Calculations with MACE-MPA-0+D3(BJ) in MACE were used to establish the share of In replaced by Ga at which In2O3 (R-3c) attained a density of 6.61 g/cm³, with a tolerance of 0.04 g/cm³. The grid of settings comprised 0, 25, 50, 75 and 100 % only.

The search began at 50 %, where the value was 6.89 g/cm³. The result exceeded the target. With only one point available, the direction of change was unknown, and a further run at 25 % gave 6.99 g/cm³.

As the last step had increased the distance to the target, the next run was made at 75 % instead, with the result 6.62 g/cm³. The value was within the tolerance, and the search was complete after three runs.